Aim: among 11 crystals that contain aluminium, find one with a volume per atom of 15.05 Å³ (tolerance 0.50 Å³). Each candidate is calculated in turn with PBE, using VASP. Candidates with their known mean atomic mass:

```
candidate   structure  mean atomic mass (u)
Al3Rh2         P6/mmm                 57.35
Al4B3Sb         F-43m                 32.76
Ca2Al2O3           P1                 26.02
LaAl3N2          I4mm                 41.31
DyAl        CsCl type                 94.74
AlSnH4         P4/mmm                 24.95
Al3BAs2         P-3m1                 40.27
Al2O             Fmmm                 23.32
RbAl4H5        I4/mmm                 19.84
CaZnAl5Si9         P1                 30.82
VAl2N3          P-3m1                 24.49
```

Past results for crystals that contain aluminium: where the mean atomic mass is higher, the volume per atom is mostly larger too. Choosing candidates on that basis.

Started with Al3BAs2. Its volume per atom comes out at 16.28 Å³. The value is too high, so the next pick has a lower mean atomic mass. CaZnAl5Si9, with 30.82 u, gives 16.31 Å³. Against the rule of thumb, CaZnAl5Si9 ends up further from the target. Evidently the mean atomic mass alone does not decide it. Continuing the search. Going to a lower mean atomic mass because the value is too high: AlSnH4, mean atomic mass 24.95 u, result 11.15 Å³. Going to a higher mean atomic mass because the value is too low: Ca2Al2O3, mean atomic mass 26.02 u, result 15.06 Å³. Match found: this is the crystal that was looked for. Search closed.